### Finding the biaxial strain in the (001) plane at which Nb3Au2 (I4/mmm) reaches a set in-plane stress

At which biaxial strain in the (001) plane does the in-plane stress of Nb3Au2 (I4/mmm) reach -2.089 GPa, within 0.300 GPa? We answer this with PET-OMAD-S calculations in UPET 0.3.1. Only the settings -1, -0.5, +0.5 and +1 % are available, so the search is limited to these values.

At -1 %, the first result is -2.742 GPa. The value so far is too low. Since more stretching needs more tensile stress, we move to +0.5 %, which gives 1.321 GPa. The results at -1 % and +0.5 % enclose the target. Next comes -0.5 %, between them, which gives -1.366 GPa. The search stops here. The results for -1 % and -0.5 %, adjacent settings, enclose the target of -2.089 GPa, but neither is close enough. We record -1 %, with -2.742 GPa, as the closest, and estimate by linear interpolation that the target would be reached at about -0.76 %.